The task is to find the pressure at which Sn (diamond) has a density of 5.693 g/cm³, within 0.010 g/cm³, using r2SCAN in VASP. The choice is limited to 0, 0.5, 1, 1.5 and 2 GPa, since runs are possible only there.

At 0 GPa, the first run gives 5.566 g/cm³.

So far the result is too low, and pressure raises the density. The search therefore continues with 1 GPa, giving 5.691 g/cm³.

That is close enough to 5.693 g/cm³. The search needed two runs in all.